### Screening of crystals that contain tellurium for effective hole mass

Among 8 crystals that contain tellurium, a crystal with an effective hole mass of 0.24 mₑ within 0.02 mₑ is sought. The effective hole mass is obtained for one candidate after another from r2SCAN calculations in GPAW 26.7.0. Prior to these calculations, all structures were relaxed with PBE. The table below lists the minimum direct gap of each candidate, as known from earlier calculations.

| candidate | structure | minimum direct gap (eV) |
|---|---|---|
| HfTeO4 | Cmmm | 2.02 |
| ZnPbTe2 | P3m1 | 1.18 |
| ZnCdTe2 | P3m1 | 1.12 |
| SiTeO4 | Cmmm | 1.17 |
| Ge6SnTe6Se | Cm | 0.52 |
| SnTeO4 | Cmmm | 1.99 |
| CdTe | wurtzite | 1.10 |
| AlAgTe2 | I-42d | 1.54 |

For crystals that contain tellurium, earlier results indicate that the effective hole mass is mostly larger where the minimum direct gap is larger. This trend is used to select the next candidate.

For SnTeO4, the first candidate, the calculated effective hole mass is 0.63 mₑ.

With the result too high, a candidate with a smaller minimum direct gap is selected, namely AlAgTe2 at 1.54 eV. It yields 0.32 mₑ.

Since the result exceeds the target, the next candidate should have a smaller minimum direct gap. This is ZnPbTe2 (1.18 eV), which gives 0.49 mₑ.

The calculation for ZnPbTe2 runs against the rule of thumb, moving the result away from the target. Other influences besides the minimum direct gap must be present. The search continues. To lower the result, the next crystal has a smaller minimum direct gap: CdTe, at 1.10 eV. Its calculation gives 0.24 mₑ.

This is the crystal that was sought, and the search ends.